Among 12 films with (11-20) faces, one with an ionisation energy of 4.29 eV within 0.09 eV is sought. Candidates are calculated one after the other with vdW-DF-cx using SIESTA. Prior to these calculations, the crystal structures were relaxed with PBEsol. The following table lists the band gap of the candidates, taken from earlier calculations.

| candidate | crystal structure | film | band gap (eV) |
|---|---|---|---|
| AlInO3(11-20) | R3c | 7.7 Å | 1.784 |
| InN(11-20) | wurtzite | 7.1 Å | 0.626 |
| GaBSbN(11-20) | P3m1 | 3.4 Å | 1.514 |
| Hf2TiSi3C6(11-20) | – | 10 Å, Ti at the surface | 0.542 |
| GaInSbAs(11-20) | P3m1 | 8.6 Å | 1.156 |
| In5SbP4(11-20) | R3m | 8.5 Å | 1.159 |
| Ga2BiAs(11-20) | R3m | 8.5 Å | 0.614 |
| CdPbSeS(11-20) | R3m | 6.1 Å | 2.082 |
| MgS2(11-20) | R-3m | 5.9 Å | 1.105 |
| LiNbO3(11-20) | R3c | 7.7 Å | 2.803 |
| Y2SO2(11-20) | P-3m1 | 7.5 Å | 2.530 |
| GaInSb2(11-20) | R3m | 8.9 Å | 0.717 |

Earlier results for films with (11-20) faces show that those with a larger band gap mostly also have a higher ionisation energy. This tendency guides the choice of candidates here.

As the first candidate, MgS2(11-20) is calculated, yielding an ionisation energy of 4.72 eV. To lower the result, a candidate with a smaller band gap is selected, namely GaInSb2(11-20) (0.717 eV). It yields 4.51 eV. Since the result exceeds the target, the next candidate is chosen with a smaller band gap. This is Hf2TiSi3C6(11-20), with a band gap of 0.542 eV, and its calculation yields 3.85 eV. A straight line through the last two results places the target at a band gap of about 0.659 eV. Of the remaining candidates, InN(11-20) comes nearest, with 0.626 eV, and it gives 5.34 eV. This value is too high, so a crystal with a smaller band gap is considered next: Ga2BiAs(11-20), whose band gap is 0.614 eV. It gives 4.32 eV. With this result, the crystal sought has been found, the target of 4.29 eV having been met after five runs.